We look for a crystal with a density of states near the Fermi level of 0.26 states/eV per atom within 0.02 states/eV per atom among 8 crystals of space group P-6m2 that contain sulfur. Each candidate gets its own PBE calculation in VASP 6.6.1. Before these calculations, PBEsol relaxes the crystal structures.

The mean atomic mass is known beforehand for every candidate, as the table shows.

| candidate | mean atomic mass (u) |
|---|---|
| Na6GeS | 30.3 |
| CoSbTe2S2 | 83.3 |
| VIn2CS | 64.9 |
| FeSbTe2S2 | 82.8 |
| NiSbTe2S2 | 83.3 |
| VTl2CS | 100.8 |
| Na6SiS | 24.8 |
| Na6CS | 22.8 |

Earlier results for crystals of space group P-6m2 that contain sulfur show that those with a higher mean atomic mass mostly have a higher density of states near the Fermi level. We use this to guide the choice.

VTl2CS comes first. Its density of states near the Fermi level is 0.55 states/eV per atom.

We need a lower mean atomic mass and take VIn2CS, with 64.9 u. It returns 0.64 states/eV per atom.

The result for VIn2CS moves away from the target, against the rule of thumb, so the mean atomic mass is not all that counts. The search continues. We need a lower mean atomic mass and take Na6CS, with 22.8 u. It returns 0.23 states/eV per atom.

A linear estimate from the last two results suggests a mean atomic mass of roughly 25.9 u. The closest remaining candidate is Na6SiS (24.8 u), which yields 0.26 states/eV per atom.

The result satisfies the target 0.26 states/eV per atom, so the search ends here. It takes four runs.